## Lattice parameter a of Cd2SnTeSe2 (P3m1) as a function of pressure

For Cd2SnTeSe2 (P3m1), the lattice parameter a depends on the pressure. This search finds the pressure that gives a lattice parameter a of 4.081 Å, within 0.005 Å. The calculations are done with LDA in SIESTA. Runs are possible only at the following settings: 0, 1.5, 3, 4.5 and 6 GPa.

The first run is at 0 GPa. It gives 4.130 Å. The current value is too high. It is known that pressure usually shortens the lattice parameters. The search therefore moves to 1.5 GPa, which gives 4.102 Å. The linear estimate through the two latest points is 2.6 GPa. Rounded to an available setting, this is 3 GPa. The calculation there gives 4.078 Å. The target of 4.081 Å is reached within the tolerance. The search stops after three runs.